Goal: a band gap of 5.346 eV (tolerance 0.070 eV) among 11 crystals of space group P-3 that contain oxygen. Method: r2SCAN in VASP, one candidate per run. The volume per atom of each candidate is known from earlier calculations and is listed below.

| candidate | volume per atom (Å³) |
|---|---|
| BaSr2Si6N2O12 | 13.088 |
| CaMg4PbS6O24 | 12.560 |
| K3NaW2O6 | 20.366 |
| Ba3Si6N2O12 | 13.814 |
| K3NaTe2O6 | 18.289 |
| K3NaSe2O6 | 17.099 |
| Sr3Si6N2O12 | 12.817 |
| K2TeO3 | 20.090 |
| Li14P2N6O3 | 8.706 |
| Na2TeO3 | 14.992 |
| KNa3Te2O6 | 16.297 |

Among crystals of space group P-3 that contain oxygen, earlier results indicate that a larger volume per atom usually comes with a smaller band gap. This tells me which candidate to try.

Starting candidate: CaMg4PbS6O24, result 5.614 eV. The result is above the target. Next came BaSr2Si6N2O12, with a larger volume per atom of 13.088 Å³, which gave 5.385 eV. This crystal is the one I was looking for.